The biaxial strain in the (100) plane at which YTaO4 (P2/c) reaches a chosen density

We look for the biaxial strain in the (100) plane that brings the density of YTaO4 (P2/c) to 7.596 g/cm³, allowing a deviation of 0.010 g/cm³. Each run uses PBEsol in Quantum ESPRESSO 7.5. We are restricted to runs at -1, -0.5, 0, +0.5 and +1 %.

The first run, at +1 %, gives 7.543 g/cm³. It is known that stretching a crystal usually lowers its density. Since the value so far is too low, this points the search toward 0 %, and that setting gives 7.642 g/cm³. A linear estimate based on the last two runs gives about +0.46 %. Running at the nearest setting, +0.5 %, yields 7.592 g/cm³. That result is close enough to 7.596 g/cm³, and the search stops after three runs.